# Picking a crystal from crystals that contain silver by its Young's modulus

In this example we had 14 crystals that contain silver and wanted to find one with a Young's modulus of 102.5 GPa, within 10.0 GPa. We calculated the Young's modulus with PBEsol in the unnamed code, one candidate at a time. Earlier calculations had given us the formation energy for each candidate. The table below lists them.

| candidate | structure | formation energy (eV/atom) |
|---|---|---|
| AgPtW2 | Pmm2 | 0.20 |
| Y3Zn2Ag | P4/mmm | −0.36 |
| LiAgB2S4 | I-4 | −0.58 |
| Cu2AgRh | Heusler | 0.14 |
| Na2In3AgS6 | C2/m | −0.75 |
| Cs2AgAuO2 | Fmmm | −0.83 |
| AgPtMo2 | Pmm2 | 0.08 |
| AgInTe2 | I-42d | −0.22 |
| Ag2SnSeS2 | Cmc2_1 | −0.23 |
| Cs4AgAu3O4 | Fmm2 | −0.84 |
| CdCuAgSiS4 | I-4 | −0.51 |
| NiAgIr2 | P4/mmm | 0.42 |
| BeAgN | P2_1/c | −0.20 |
| Ag2H6SeSO10 | P1 | −0.93 |

Among crystals that contain silver, a higher formation energy had mostly gone together with a higher Young's modulus in earlier results. This pattern helped us decide which candidate to try.

The search started with Ag2H6SeSO10. The calculation gave 22.5 GPa.

This was too low, so next we chose a crystal with a higher formation energy: LiAgB2S4, whose formation energy is −0.58 eV/atom. It gave 97.7 GPa.

Its result fell within the tolerance of the target, and we ended the search after two runs.